Target: a magnetocrystalline anisotropy per volume of 0.111 MJ/m³ for MnNiSi (P6_3/mmc), within 0.008 MJ/m³, reached by adjusting the pressure. Each run is a PBEsol calculation in the unnamed code. Calculations are possible at 0, 1.5, 3 and 6 GPa and at no other setting.

First, 0 GPa is tried, giving 0.048 MJ/m³. An extreme setting was used first and produced a result below the target. Only one side of the range is left to search. 1.5 GPa gave 0.076 MJ/m³. A straight line through the two latest results meets the target at about 3.4 GPa. The setting 3 GPa is taken as nearest and gives 0.112 MJ/m³. With this, the target of 0.111 MJ/m³ is matched within the tolerance. The search ends here.